At which strain along [0001] under uniaxial stress does the band gap of Mg3Zn2CdSe3S3 (P31m) come to 1.81 eV, within 0.01 eV? Calculations with PBEsol+U, carried out in VASP, are used to answer this. The geometries used here come from a relaxation carried out beforehand with PBEsol. Calculations can be carried out only at the following settings: -2.4, -1.2, 0, +1.2 and +2.4 %.

The first run, at 0 %, gives 1.92 eV.

The value is too high, but the direction in which to move is not yet known. A second run is therefore made at +1.2 %, giving 1.87 eV.

Drawing a straight line through the last two points puts the target near +2.6 %. The next run is therefore made at +2.4 %, the nearest available setting, and gives 1.81 eV.

The target is thus met within the tolerance, and the search concludes after three runs.